I want to know at what biaxial strain in the (0001) plane the transverse speed of sound of Al2InN3 (P3m1) comes to 4.217 km/s, within 0.004 km/s, and I determine this from PBEsol calculations run in Quantum ESPRESSO. I can run the calculation at -3, -1.5, 0, +1.5 and +3 % and at no other setting.

My first setting was 0 %, which gives 4.188 km/s.

That is too low, and one run does not tell me which direction to go, so I tried +1.5 % next. It gives 4.215 km/s.

This is close enough to the target of 4.217 km/s, and the search ends after two runs.